The question is at which biaxial strain in the (0001) plane the volume per atom of Cd2SeS (R3m) comes to 26.60 Å³, within 0.03 Å³. It was answered by calculations with Stillinger-Weber using LAMMPS 22 Jul 2025. The settings available for the runs are limited to 0, +0.5, +1 and +1.5 %.

The first run, at +0.5 %, gave 26.42 Å³.
The result up to this point was too low. This, together with the fact that stretching a crystal usually gives it more volume, led to +1 % being calculated next, and 26.61 Å³ was obtained.
With this, the target was reached to within the tolerance after two runs in total.